For HfTiNb2O8 (Pm), the pressure giving a mean nearest-neighbour distance of 1.992 Å within 0.001 Å is located by calculations with PBEsol in VASP. Runs can be performed at 0, 2, 4 and 8 GPa, and at no other setting.

At 8 GPa, the first run yields 1.976 Å.

It is known that pressure usually brings the atoms closer together. As the value was too low, the search moved to 4 GPa, and the result was 1.986 Å.

The linear estimate from the last two runs is about 1.6 GPa. The run is made at 2 GPa, the nearest available setting, and gives 1.992 Å.

This lies within the tolerance of the target value, and the search ends here.